**Searching crystals of space group P1 for a target formation energy**

The aim was to identify which of 10 crystals of space group P1 had a formation energy of -3.058 eV/atom within 0.090 eV/atom. Candidates were calculated one after the other with PBE in VASP. The following table lists the candidates together with their volume per atom, taken from earlier calculations.

```
candidate    volume per atom (Å³)
AlGaBiP                    26.548
Al5SbAsP3                  22.979
Ca4Zr4S11O                 21.837
LiCuAgTeS3I                24.751
ScGaIn2N4                  14.593
Hf3WO8                     11.421
GeSnTeSe                   29.536
NaLi7B4O10                  9.776
ScAlGaBP4                  19.298
Ge2Sb2Te5                  32.119
```

Previous results on crystals of space group P1 showed the volume per atom and the formation energy mostly rising together, those with a larger volume per atom having a higher formation energy. This guided the search. For LiCuAgTeS3I, calculated first, the formation energy came out as -0.340 eV/atom. The result exceeded the target, so a candidate with a smaller volume per atom was calculated next. For Hf3WO8, with 11.421 Å³, the result was -3.002 eV/atom. The result met the target of -3.058 eV/atom within the tolerance, and this crystal was taken as the one sought.